The volume per atom of Si4Ge2SnC3 (P3m1) as a function of pressure

At what pressure would the volume per atom of Si4Ge2SnC3 (P3m1) reach 15.361 Å³, within 0.060 Å³? Calculations with GFN1-xTB in tblite 0.8.0 were used to find out. Only a fixed set of settings was available for the simulations: 0, 2.5, 5 and 10 GPa.

The search began at 0 GPa, which gave 16.041 Å³. With the current value too high, the search drew on a basic fact: pressure lowers the volume per atom. Following it, the next run was made at 2.5 GPa and gave 15.701 Å³. A straight line through the last two runs reached the target at about 5.0 GPa. The nearest available setting was 5 GPa, which gave 15.395 Å³. This result fell within the tolerance, so no further runs were needed. In all, the search took three runs.